The aim is to find the biaxial strain in the (0001) plane at which the density of Zr3Hf2TaN6 (P3m1) reaches 11.4 g/cm³, within 0.1 g/cm³. Calculations with r2SCAN in VASP are used to answer this. Runs can be performed at -4.5, -3, -1.5 and 0 %, and at no settings in between.

A first calculation at 0 % returns 10.7 g/cm³.

At this point the result is too low. It is known that stretching a crystal usually lowers its density. This points the search toward -3 %, where the value is 11.2 g/cm³.

From the last two runs, a linear estimate puts the target at about -4.2 %. The closest setting available is -4.5 %, and there the result is 11.4 g/cm³.

Since this falls within the tolerance, the search is finished.